Screening crystals that contain gallium for a target minimum direct gap

Here we search 16 crystals that contain gallium for a minimum direct gap of 1.150 eV, allowing 0.090 eV either way. Every calculation is an SCAN run in GPAW, made for one candidate before moving on. All geometries were taken from earlier relaxations with PBEsol. The table lists the candidates together with their mean atomic masses, which are already known.

```
candidate          mean atomic mass (u)
Ga4SbP3 (P-43m)                      62
GaBAs2 (R3m)                         58
La2GaInO6 (R3)                       56
Ga4AsP3 (P-43m)                      56
AlGa5N6 (Cm)                         38
GaIn3P4 (P-4m2)                      67
AlGa2As2P (P3m1)                     58
Al2GaInP4 (I-42m)                    45
ScGaN2 (P3m1)                        36
AlGa2In3P6 (P3m1)                    58
Ga2InP3 (I-4m2)                      58
AlGaIn2S6 (P-6m2)                    52
GaCuSe2 (I-42d)                      73
AlGa2As3 (Cm)                        65
Al5GaAs6 (Pmm2)                      55
AlGa5As6 (Cm)                        69
```

Earlier results for crystals that contain gallium show that those with a higher mean atomic mass mostly have a smaller minimum direct gap. We use this to guide the choice.

We begin with AlGa5N6, and its minimum direct gap is found to be 2.797 eV.

That is too high, so we turn to a crystal with a higher mean atomic mass: La2GaInO6, whose mean atomic mass is 56 u. It gives 4.348 eV.

Against expectation, La2GaInO6 moves us away from the target, so the mean atomic mass alone cannot guide the choice. We go on. Since the value is too high, we choose GaCuSe2, with a higher mean atomic mass of 73 u, and obtain 0.431 eV.

From a linear estimate, a mean atomic mass of about 70 u should hit the target. Of the remaining crystals, AlGa5As6 is closest at 69 u, and its result is 0.942 eV.

A straight line through the last two results puts the target at a mean atomic mass of about 67 u. Of the candidates left, GaIn3P4 (67 u) comes nearest, and it gives 1.138 eV.

This crystal is therefore the one we wanted, found after five runs.